This search covers 10 crystals that contain tellurium. The aim is a density of states near the Fermi level of 1.13 states/eV per atom, with a tolerance of 0.02 states/eV per atom, and the density of states near the Fermi level is computed with optB88-vdW in Quantum ESPRESSO 7.5 for one candidate at a time. We did not relax the structures with the same method. They had been relaxed with PBE+D3(BJ) before these calculations.

Below is the mean atomic mass of each candidate, which is available before any of the new calculations.

```
candidate,structure,mean atomic mass (u)
ReTeS,P6_3mc,115.29
IrTe2,CdI2 type,149.14
Mo4Te3,R-3m,109.51
TiTe2,CdI2 type,101.02
NbTeS,P6_3mc,84.19
HfTeSe,P3m1,128.35
RhTe2,CdI2 type,119.37
PdTe2,CdI2 type,120.54
SnTeS,P6_3mc,92.79
HfTe2,CdI2 type,144.56
```

A useful guide comes from earlier results for crystals that contain tellurium: where the mean atomic mass is higher, the density of states near the Fermi level is mostly lower.

For the first candidate, TiTe2, the result is 0.46 states/eV per atom. The result is below the target, which points to a crystal with a lower mean atomic mass. Next is NbTeS (84.19 u), giving 1.12 states/eV per atom. That matches the target of 1.13 states/eV per atom within the tolerance, and the search ends after two runs.